We want to find the biaxial strain in the (001) plane at which Zr5TiN6 (Pmmm) has a volume per atom of 11.70 Å³, allowing a tolerance of 0.02 Å³. The calculations use r2SCAN in VASP. Only the settings -3, -2, -1 and 0 % were available for the runs.

The initial setting is −2 %, and it gives 11.38 Å³.

With the value too low, the choice of the next setting follows from the fact that stretching a crystal usually gives it more volume. Accordingly, −1 % is tried next, and it yields 11.54 Å³.

From a straight line through the latest two values, the target falls at roughly 0.0 %. Running the nearest setting, 0 %, gives 11.69 Å³.

The search ends here, since 11.69 Å³ at 0 % lies within the tolerance.